This section describes how I searched for the biaxial strain in the (0001) plane at which the density of ZnCdSe2 (P3m1) equals 5.500 g/cm³ within 0.007 g/cm³, with calculations at the PBEsol level in GPAW. Only -0.5, 0, +0.5 and +1 % can be used as settings.

The first run, at +0.5 %, gives 5.519 g/cm³. The value so far is too high. Since stretching a crystal usually lowers its density, I moved to +1 %, which gave 5.484 g/cm³. I could not find a setting within the tolerance. The target of 5.500 g/cm³ falls between the results for the adjacent settings +0.5 % and +1 %. The nearest result is that of +1 %, 5.484 g/cm³. Linear interpolation between the two gives an estimate of about +0.77 % for the target.